Finding the pressure that gives TiN (rock salt) the wanted lattice parameter a

The goal is a lattice parameter a of 4.140 Å for TiN (rock salt), with a tolerance of 0.002 Å, and the setting we vary is the pressure. Each run is an LDA calculation in CP2K. We can only run the calculation at a fixed set of settings, namely 0, 3, 6, 9 and 12 GPa.

We start at 6 GPa and get 4.147 Å. The current value is too high. It is known that pressure usually shortens the lattice parameters. Following that, the next setting is 12 GPa, with a result of 4.124 Å.

A linear estimate from the last two points puts the target near 7.8 GPa. So we go to 9 GPa, the closest available setting, and get 4.135 Å. The search stops with no setting found. The two neighbours 6 GPa and 9 GPa bracket the target, 4.140 Å, but both results are outside the tolerance. We report 9 GPa as the closest, at 4.135 Å, and note that a straight line between the two results reaches the target at about 7.8 GPa.